This brief records a search for the pressure that brings the maximum zone-centre phonon frequency without LO shift of ZnSnAs2 (I-42d) to 247 cm⁻¹, to within 2 cm⁻¹, using PET-OMat-S as implemented in UPET. The runs were restricted to 0, 1.5, 3 and 6 GPa, and no other settings can be evaluated.

At 0 GPa, the initial calculation yields 225 cm⁻¹.

An extreme setting was used for the first run, and the resulting value fell short of the target. The remaining settings all lie on one side of it. Of these, 3 GPa came next and gave 246 cm⁻¹. This lies within the tolerance, and the search ends here.